We search 14 crystals that contain aluminium for a formation energy of −0.2314 eV/atom, within 0.0500 eV/atom. The calculations use PET-OMat-S in UPET. One candidate is done at a time. Below is the mean nearest-neighbour distance for each candidate, taken from earlier calculations.

| candidate | mean nearest-neighbour distance (Å) |
|---|---|
| Al2BiP (R3m) | 2.4880 |
| Sc4AlGaN6 (C2/m) | 2.1535 |
| YSc4AlInN7 (Imm2) | 2.2236 |
| AlPt (P2_13) | 2.6244 |
| Al4AsPN2 (Amm2) | 2.0832 |
| Al4GaBAs6 (Cm) | 2.3502 |
| YSc8AlN10 (Cmmm) | 2.2194 |
| MnAl4FeMo6 (I4mm) | 2.6138 |
| Al3BiSbP (P3m1) | 2.5523 |
| Al3Ga (Cmmm) | 2.8729 |
| Al8Pt3Ru5 (Pm-3m) | 2.5827 |
| Al6Sb3AsP2 (Cm) | 2.4828 |
| AlGaSbP (Pmm2) | 2.4909 |
| MnAl3 (Cu3Au type) | 2.7352 |

For crystals that contain aluminium, a larger mean nearest-neighbour distance mostly goes with a higher formation energy. We use this to pick the next candidate.

1. For Al4AsPN2, the first candidate, the calculation gives −0.6788 eV/atom.
2. The result is below the target. So the next pick is YSc4AlInN7, with a larger mean nearest-neighbour distance of 2.2236 Å. It gives −1.4089 eV/atom.
3. YSc4AlInN7 breaks the rule of thumb. Its result lies further from the target. Other factors besides the mean nearest-neighbour distance matter. The search continues. Since the result is too low, the next candidate has a larger mean nearest-neighbour distance. This is MnAl3, with 2.7352 Å. Its result: −0.1833 eV/atom.

That is close enough to −0.2314 eV/atom. This crystal is the answer.